At which biaxial strain in the (001) plane does the density of C (diamond) reach 3.614 g/cm³, within 0.009 g/cm³? Calculations with CHGNet 0.3.0+D3(BJ) in the chgnet package answer this. Calculations are available only at the following settings: -1.5, 0, +1.5 and +3 %.

The search begins at 0 %, where the result is 3.558 g/cm³.

The value so far is too low. Since stretching a crystal usually lowers its density, the next setting should lie on the side this indicates, so we try -1.5 %. It gives 3.612 g/cm³.

That is close enough to 3.614 g/cm³, and the search stops after two runs.